The uniaxial stress of Mo (bcc) as a function of strain along [110] under uniaxial stress

At which strain along [110] under uniaxial stress does the uniaxial stress of Mo (bcc) reach -3.18 GPa, within 0.30 GPa? We answer this with LDA calculations in VASP 6.6.1. Only the settings -1, -0.5, +0.5 and +1 % are available for runs.

Starting at -0.5 % gives -1.58 GPa. So far the result is too high. We know that more stretching needs more tensile stress. This points to -1 % as the next setting, which gives -3.19 GPa.

The run at -1 % gives -3.19 GPa and meets the target. In total the search needed two runs. The exact value -3.18 GPa would lie at about -0.997 %, interpolating between the runs.